Which of 13 crystals of two elements has an entropy at 298 K of 47.31 J/(K·mol of atoms), within 1.00 J/(K·mol of atoms)? Entropy at 298 K is calculated for one candidate at a time with PBEsol in VASP.

For each candidate, the mean nearest-neighbour distance from earlier calculations is listed below.

| candidate | mean nearest-neighbour distance (Å) |
|---|---|
| ZrAl (P4/mmm) | 2.969 |
| Rh3Ir (Cu3Au type) | 2.681 |
| CaLa3 (Cu3Au type) | 3.680 |
| HgS (zinc blende) | 2.550 |
| GeO2 (Cc) | 1.746 |
| CaPb (P4/mmm) | 3.383 |
| MnSi (CsCl type) | 2.396 |
| Mg5Al3 (Amm2) | 2.983 |
| PdPt (P4/mmm) | 2.750 |
| Cr3Ge (Pm-3n) | 2.330 |
| Ti3Al (Cu3Au type) | 2.829 |
| GaPd (P2_13) | 2.532 |
| TiAl3 (Cu3Au type) | 2.792 |

Among crystals of two elements, a larger mean nearest-neighbour distance has mostly gone with a higher entropy at 298 K in earlier results, and the search uses this. For Ti3Al, the first candidate, the calculation gives 26.86 J/(K·mol of atoms). Below target. A candidate with a larger mean nearest-neighbour distance is taken: CaLa3, mean nearest-neighbour distance = 3.680 Å, giving 52.81 J/(K·mol of atoms). Linear estimate from the last two results: mean nearest-neighbour distance ≈ 3.500 Å. Nearest remaining candidate: CaPb (3.383 Å), result 47.25 J/(K·mol of atoms). The crystal sought has been found, after three runs.